This section searches 13 crystals of space group R-3m for a crystal with a maximum zone-centre phonon frequency without LO shift of 1387.65 cm⁻¹, to within 20.00 cm⁻¹. Each candidate in turn is calculated in UPET with PET-MAD-S 1.6. As a starting point, the volume per atom of each candidate is taken from earlier calculations and shown in the table.

| candidate | volume per atom (Å³) |
|---|---|
| BaSrCl2F2 | 25.58 |
| Ba2CuClO2 | 25.14 |
| RbTe2Se6 | 34.89 |
| Hf8C5 | 15.16 |
| Ti4MoC5 | 10.23 |
| Zr2Hf3N5 | 11.85 |
| Hf2Ti3C5 | 11.15 |
| In2TeSe | 27.75 |
| Zr4WSi5 | 18.56 |
| AlPd3Pb2 | 18.92 |
| Al2In5N7 | 11.36 |
| ZrCuH6 | 6.27 |
| Li4AgI5 | 27.31 |

For crystals of space group R-3m, earlier results link a larger volume per atom to a lower maximum zone-centre phonon frequency without LO shift in most cases. The choice of the next candidate follows this rule.

We begin with Ti4MoC5, which gives 686.19 cm⁻¹. This is too low, so a crystal with a smaller volume per atom comes next: ZrCuH6, with 6.27 Å³. It gives 1379.69 cm⁻¹. With this result inside the tolerance, the search among the crystals stops here.